The search looked for a maximum zone-centre phonon frequency without LO shift of 590 cm⁻¹, within 30 cm⁻¹, among 15 crystals that contain silicon. Each candidate was calculated in turn in VASP at the PBEsol level. Values of volume per atom from earlier calculations were available for all candidates and are given below.

| candidate | volume per atom (Å³) |
|---|---|
| GeSiC2 (P6_3mc) | 11.10 |
| Si4GeC (Imm2) | 16.65 |
| Ba2Si (Pnma) | 36.91 |
| SiPbC2 (P6_3mc) | 13.97 |
| WSiGe2 (P-4m2) | 21.90 |
| Si2PbC3 (P3m1) | 12.71 |
| Co2NiSi6 (P-3m1) | 12.59 |
| CdCu2SiSe4 (I-42m) | 22.00 |
| TiNbSi (P-62m) | 15.50 |
| YRh2Si2 (I4/mmm) | 15.97 |
| TiSi2 (Fddd) | 13.80 |
| Ge2SiN4 (I-42d) | 10.70 |
| TiSi2O6 (C222) | 15.74 |
| NiIrSi4 (P4/mmm) | 14.12 |
| SiCO4 (P2_1) | 9.89 |

For crystals that contain silicon, earlier results indicated that the maximum zone-centre phonon frequency without LO shift was mostly lower where the volume per atom was larger. This rule guided the search.

The search began with Ba2Si, which gave 216 cm⁻¹.

Since the value fell short of the target, the next candidate was CdCu2SiSe4, with a smaller volume per atom of 22.00 Å³. Its result was 402 cm⁻¹.

The result was too low, so a crystal with a smaller volume per atom was taken next: Si4GeC, whose volume per atom is 16.65 Å³. It gave 577 cm⁻¹.

The crystal therefore met the requirement, and the search stopped here.